### Finding the biaxial strain in the (010) plane that gives Si3GeO8 (P2/m) its target minimum direct gap

We want the biaxial strain in the (010) plane at which the minimum direct gap of Si3GeO8 (P2/m) comes to 5.84 eV, give or take 0.03 eV. Calculations with HSE03 in VASP 6.6.1 should tell us. Structural relaxation was done separately and earlier, with PBEsol. For this study, runs are limited to -2, -1, 0, +1 and +2 %, with nothing in between.

The first run, at 0 %, gives 5.65 eV.
That is too low, and one run does not show which way to move, so the second run goes at +1 %. It gives 5.50 eV.
From the last two runs, a linear estimate lands at about -1.3 %. The closest setting we can use is -1 %. Result: 5.82 eV.
That result is within the tolerance, which wraps up the search after three runs.